A wanted minimum direct gap and where to find it among crystals that contain germanium

We now ask which of 15 crystals that contain germanium has a minimum direct gap of 0.650 eV, within 0.100 eV, calculating the minimum direct gap for one candidate at a time with TPSS in VASP. Before starting, we list the volume per atom of each candidate, which is known from earlier calculations.

```
candidate          volume per atom (Å³)
HfSi2GeO8 (P3)                    19.12
Si5Ge (I-4m2)                     20.75
CaGaGeH (P3m1)                    17.45
ZnGeO3 (R3c)                       9.83
Mg2GeO4 (spinel)                  10.17
Ag2GePbTe4 (Ama2)                 31.24
ZrGeO4 (Cmmm)                     11.42
MgGeO3 (Cmcm)                      9.40
SiGe3 (P-4m2)                     22.74
ScTaGe2O6 (Fm-3m)                 12.95
GeO2 (rutile)                      9.75
Si3Ge (P3m1)                      20.64
SiGe3 (R3m)                       22.75
Si2Ge (P-3m1)                     21.28
SiGeO4 (Cmmm)                      8.80
```

Since earlier results for crystals that contain germanium mostly pair a larger volume per atom with a smaller minimum direct gap, we can use the volume per atom to steer the search among these candidates.

We start with ScTaGe2O6, whose minimum direct gap comes out as 1.656 eV. Since the result is too high, HfSi2GeO8 comes next. Its volume per atom of 19.12 Å³ is larger. The calculation gives 4.808 eV. The rule of thumb fails for HfSi2GeO8, whose result lies further from the target, and this reminds us that the volume per atom is not the only influence. We carry on with the search. As the last result is too high, we pick SiGe3 (R3m), whose volume per atom of 22.75 Å³ is larger, and find 0.333 eV. A linear estimate from the last two results places the target near a volume per atom of 22.49 Å³. Among those left, SiGe3 (P-4m2) comes closest with 22.74 Å³, and the calculation gives 0.590 eV. This crystal thus meets the target of 0.650 eV within the tolerance, and the search is complete after four runs.